Which of 13 crystals of space group Cm has a minimum direct gap of 2.2 eV, within 0.1 eV? The minimum direct gap is calculated for one candidate at a time with PBE in Quantum ESPRESSO.

The table lists the volume per atom of each candidate, taken from earlier calculations.

| candidate | volume per atom (Å³) |
|---|---|
| YAlGaN3 | 13.10 |
| ZrTa2HgO8 | 13.78 |
| ZnCd2Se2S | 26.30 |
| Mg2Cd2TeSe3 | 29.98 |
| Zr2HfGeO8 | 13.57 |
| Mg3CdO4 | 13.34 |
| Zn2CdSe2S | 24.21 |
| CsLiH4SO5 | 13.34 |
| Ba4Zn2Bi2AsP | 34.28 |
| Mg3Hg3Se5S | 28.11 |
| Al2GaInP4 | 22.12 |
| Sc3AlGa2N6 | 12.74 |
| ZrSnPb2O6 | 14.70 |

Earlier results for crystals of space group Cm show that a larger volume per atom mostly goes with a smaller minimum direct gap. This guides the choice of candidates. CsLiH4SO5 is calculated first. It gives 4.9 eV. This is too high. A crystal with a larger volume per atom is next: Mg2Cd2TeSe3, with 29.98 Å³. It gives 1.0 eV. A linear estimate from the last two results gives a volume per atom of about 24.86 Å³. The closest remaining candidate is Zn2CdSe2S, at 24.21 Å³. The result is 0.9 eV. The result for Zn2CdSe2S moved away from the target, against the rule of thumb. The volume per atom is not all that counts. Since the result falls short of the target, the next candidate should have a smaller volume per atom. This is ZrSnPb2O6 (14.70 Å³), which gives 2.3 eV. This crystal is the one sought. The search ends.